The goal is to find the biaxial strain in the (0001) plane that gives BN (P6_3/mmc) a volume per atom of 8.71 Å³, within 0.03 Å³. Calculations with LDA in SIESTA are used for this. The calculations can only be done at -2, -1, 0, +1 and +2 %.

A first run is made at 0 %. It gives 8.54 Å³. So far the result is too low. Since stretching a crystal usually gives it more volume, the next setting should be +2 %. The run with +2 % gives 8.88 Å³.

A linear estimate from the last two runs puts the target near +1.0 %. The closest setting I can use is +1 %. The result there is 8.71 Å³. The result matches 8.71 Å³ within the tolerance. So the search stops after three runs.